**Which of the crystals of space group Pnma has the wanted band gap**

The task: among 10 crystals of space group Pnma, find one with a band gap of 5.322 eV, give or take 0.200 eV. Each candidate is calculated separately with rev-vdW-DF2, using Quantum ESPRESSO.

For each candidate, the volume per atom is known from earlier calculations and is shown in the table.

```json
[
  {"candidate": "BePbF4", "volume per atom (Å³)": 14.6},
  {"candidate": "SbSeI", "volume per atom (Å³)": 32.1},
  {"candidate": "MoS3", "volume per atom (Å³)": 24.0},
  {"candidate": "BeGeF4", "volume per atom (Å³)": 13.5},
  {"candidate": "GeF2", "volume per atom (Å³)": 16.0},
  {"candidate": "Sb2S3", "volume per atom (Å³)": 24.5},
  {"candidate": "BiSI", "volume per atom (Å³)": 30.9},
  {"candidate": "SbSI", "volume per atom (Å³)": 30.1},
  {"candidate": "BiSCl", "volume per atom (Å³)": 25.9},
  {"candidate": "BiSBr", "volume per atom (Å³)": 27.6}
]
```

Among crystals of space group Pnma, a larger volume per atom has mostly gone with a smaller band gap in earlier results, which tells us where to look.

Our first calculation is for GeF2, and it gives a band gap of 4.161 eV.

Being below the target, the result points to a smaller volume per atom. For BeGeF4 (volume per atom 13.5 Å³), the calculation gave 5.266 eV.

So this crystal is the one we were looking for.